For Ca2AsCl (P3m1), the biaxial strain in the (0001) plane is varied until the band gap comes to 2.43 eV within 0.01 eV. Runs use GPAW with HSE06@PBE. All calculations use structures relaxed earlier with PBEsol. The available settings are -1.5, 0, +1.5 and +3 %. Runs at other settings are not possible.

The first run, at 0 %, gives 2.35 eV. To find the direction from a result that is too low, a second run is made at +1.5 %, giving 2.43 eV. The result lies within the tolerance of the target, and the search stops after two runs.